Out of 9 crystals that contain tungsten, we want the one with a formation energy of -0.437 eV/atom, within 0.100 eV/atom. Calculations use PBEsol in VASP 6.6.1 and treat one candidate at a time.

Previous calculations have already given the mean nearest-neighbour distance of all candidates, summarised below.

| candidate | structure | mean nearest-neighbour distance (Å) |
|---|---|---|
| Ca2MgWO6 | P2_1/c | 2.018 |
| VWSi4 | C2/m | 2.556 |
| WSiGe2 | P-4m2 | 2.415 |
| TaVWC3 | P3m1 | 2.141 |
| TiCu2WO6 | R-3 | 1.948 |
| WS3 | P4/nmm | 2.211 |
| CdWSe4 | Pnc2 | 2.521 |
| CrW7N8 | P3m1 | 2.119 |
| BaSrCaWO6 | I-4 | 2.107 |

For crystals that contain tungsten, earlier results suggest a simple rule: a larger mean nearest-neighbour distance usually means a higher formation energy. We let this rule steer the search. The first calculation, for WS3, gives -0.058 eV/atom. The value exceeds the target. Next is CrW7N8, with a smaller mean nearest-neighbour distance, namely 2.119 Å. The calculation gives -0.445 eV/atom. This crystal matches the target of -0.437 eV/atom, and the search ends after two runs.